**Screening crystals that contain molybdenum by elastic constant C11**

The task: find one of 11 crystals that contain molybdenum whose elastic constant C11 is 341.0 GPa, within 20.0 GPa. We calculate candidates one by one with PET-OMat-S in UPET 0.3.1.

Earlier work gives us the formation energy for all candidates. The table collects them.

```
candidate,structure,formation energy (eV/atom)
AlMo2N3,R32,-0.505
TiAl5WMo,P4/mmm,-0.170
Ta2WMoN4,P-6m2,-0.732
CoMoSi4,R-3m,-0.240
NiMo3,Cu3Au type,0.109
Hg6Mo,Fm-3m,0.264
Li12ReMoN8,P-4m2,-0.746
Ta3NbMo4,P4/mmm,-0.158
TiTaMo2,P4/mmm,-0.103
TaMo2CN2,P3m1,-0.548
TiMo,CsCl type,-0.032
```

We draw on earlier results for crystals that contain molybdenum. In these, a higher formation energy mostly means a lower elastic constant C11. That steers the choice. Candidate one is TiAl5WMo. The calculation gives 176.2 GPa. We need a higher value, so we move to a lower formation energy. AlMo2N3 has -0.505 eV/atom and gives 405.0 GPa. Above the target. Next comes CoMoSi4, with a higher formation energy of -0.240 eV/atom. It gives 231.0 GPa. Compare the remaining candidates with the range from -0.505 eV/atom to -0.240 eV/atom. The results so far and the search rule put the wanted formation energy inside this range. No untried candidate lies inside it. The search therefore ends without a result. Of the crystals computed, AlMo2N3 gives the closest value, 405.0 GPa.